## Which of the crystals that contain silicon has the wanted transverse speed of sound

The search covers 15 crystals that contain silicon, looking for a transverse speed of sound of 6.108 km/s give or take 0.200 km/s. Each candidate is calculated in turn, with CHGNet 0.3.0 in the chgnet package. The table lists the volume per atom for each candidate, taken from earlier calculations.

```
candidate,structure,volume per atom (Å³)
Si2Sn,P3m1,25.233
SiO2,rutile,8.038
Ni3Si,Cu3Au type,10.685
SiGe3C4,P-43m,11.730
MoSi2,I4/mmm,13.590
Er2Si2O7,C2/m,13.082
TiZn4SiO8,F-43m,10.646
FeSi,P2_13,10.940
SiO2,P3_121,13.822
ZnSiP2,I-42d,19.291
TiZn3NiSiO8,R3m,10.527
PtSi2,Pnnm,16.172
MoSi2,P6_222,13.591
Si3N4,I-43d,9.751
Lu2Si2O7,C2/m,12.696
```

In earlier results for crystals that contain silicon, the transverse speed of sound was mostly lower where the volume per atom was larger. This rule, limited to crystals that contain silicon, informs the selection.

Starting with ZnSiP2, the result is 2.134 km/s.

That is too low, so next comes a crystal with a smaller volume per atom: SiO2 (rutile), at 8.038 Å³. It gives 5.972 km/s.

That result meets the target of 6.108 km/s, and the search stops after two runs.